Picking a crystal with a given surface energy from films with (10-11) faces

Goal: among 13 films with (10-11) faces, find one whose surface energy is 0.457 J/m², allowing 0.060 J/m² either way. We run PBE in the unnamed code for one candidate at a time. Earlier calculations give the mean nearest-neighbour distance for each candidate:

| candidate | crystal structure | film | mean nearest-neighbour distance (Å) |
|---|---|---|---|
| Al2O3(10-11) | R-3c | 7.9 Å | 1.7821 |
| PtAs2(10-11) | P-3m1 | 10.5 Å | 2.4979 |
| ZrCo6Ge6(10-11) | P6/mmm | 7.6 Å | 2.4194 |
| CuAu4(10-11) | R-3m | 10.1 Å | 2.7301 |
| FeCu4(10-11) | R-3m | 4.4 Å | 2.4493 |
| Sn4As3(10-11) | R-3m | 7.2 Å | 2.7788 |
| NbFe6Ge6(10-11) | P6/mmm | 3.8 Å | 2.4071 |
| NaHg2(10-11) | P6/mmm | 10.7 Å | 3.0903 |
| TiCo6Ge6(10-11) | P6/mmm | 11.4 Å | 2.4017 |
| Bi(10-11) | R-3m | 7.6 Å | 3.1249 |
| NaNbO3(10-11) | R-3 | 4.5 Å | 1.9385 |
| Ni4Pd(10-11) | R-3m | 8.9 Å | 2.4424 |
| Ni6MoSi6(10-11) | P6/mmm | 7.4 Å | 2.3323 |

Among films with (10-11) faces, a larger mean nearest-neighbour distance has mostly gone together with a lower surface energy in earlier results, which helps guide the choice here.

1. Starting with Ni6MoSi6(10-11), we get 1.712 J/m².
2. That is too high, so we pick a crystal with a larger mean nearest-neighbour distance next: NaHg2(10-11), whose mean nearest-neighbour distance is 3.0903 Å. It gives 0.241 J/m².
3. That is too low, so we pick a crystal with a smaller mean nearest-neighbour distance next: Sn4As3(10-11), whose mean nearest-neighbour distance is 2.7788 Å. It gives 0.438 J/m².

This crystal meets the target of 0.457 J/m² within the tolerance, and the search ends.